Which of the 8 crystals of two elements reaches a band gap of 0.957 eV, within 0.200 eV? The candidates are calculated in turn with PBEsol+D3(BJ), using the unnamed code.

The following table gives the volume per atom of the candidates, as obtained in earlier calculations.

```
candidate            volume per atom (Å³)
HgTe (zinc blende)                  33.23
CaAl2 (cubic Laves)                 20.02
MgO2 (Pa-3)                          9.27
Al2O3 (R-3)                          8.84
BP (zinc blende)                    11.30
Ti2O3 (R-3c)                         9.99
LuAl2 (cubic Laves)                 18.13
TiO2 (Fd-3m)                        23.95
```

The choice is guided by earlier results for crystals of two elements, which show that those with a larger volume per atom mostly have a smaller band gap. Starting with CaAl2, the band gap is found to be 0.000 eV. Too low. We move to a smaller volume per atom and take BP, whose volume per atom is 11.30 Å³. The result is 1.085 eV. This agrees with the target of 0.957 eV within the tolerance, which identifies the crystal sought after two runs.